This section records a search among 14 films with (11-20) faces that contain nitrogen for one with an electron affinity of 3.98 eV, within 0.09 eV. Each candidate was calculated in turn with r2SCAN in VASP. Values of the band gap from earlier calculations are available for all candidates. They are listed here.

| candidate | crystal structure | film | band gap (eV) |
|---|---|---|---|
| Al4PN3(11-20) | P3m1 | 6.5 Å | 1.90 |
| Al2GaN3(11-20) | P-3m1 | 7.3 Å | 0.53 |
| ScAlN2(11-20) | R3m | 9.8 Å | 2.36 |
| Al2In2P3N(11-20) | P3m1 | 7.7 Å | 1.47 |
| AlGaAsN(11-20) | R3m | 7.1 Å | 0.76 |
| ZnMoN2(11-20) | P6_3/mmc | 4.3 Å | 0.28 |
| ScGaN2(11-20) | P3m1 | 10.1 Å | 2.26 |
| MgGeN2(11-20) | R3m | 6.4 Å | 1.31 |
| AlIn2P2N(11-20) | P3m1 | 3.8 Å | 2.14 |
| AlBPN(11-20) | P3m1 | 7.9 Å | 2.09 |
| Al3GaP2N2(11-20) | P3m1 | 8.7 Å | 1.37 |
| In5P3N2(11-20) | R3m | 5.8 Å | 0.69 |
| B2PN(11-20) | R3m | 8.7 Å | 0.58 |
| Ga2PN(11-20) | R3m | 3.5 Å | 2.75 |

I relied on a trend seen in earlier results for films with (11-20) faces that contain nitrogen: where the band gap is larger, the electron affinity mostly falls.

My first calculation was for ScGaN2(11-20). The result is 2.20 eV. The result lies below the target, so the next candidate was Al2GaN3(11-20), with a smaller band gap of 0.53 eV. Its result is 4.18 eV. A straight line through the last two results puts the target at a band gap of about 0.70 eV. Of the remaining candidates, In5P3N2(11-20) comes closest (0.69 eV), and it gives 4.48 eV. The result for In5P3N2(11-20) moved away from the target, against the rule of thumb, so the band gap is not all that counts. I continue the search. Since the result is too high, the next candidate has a larger band gap. I chose MgGeN2(11-20) (1.31 eV), which gives 3.92 eV. I therefore take this crystal as the answer to the search, after four runs in total.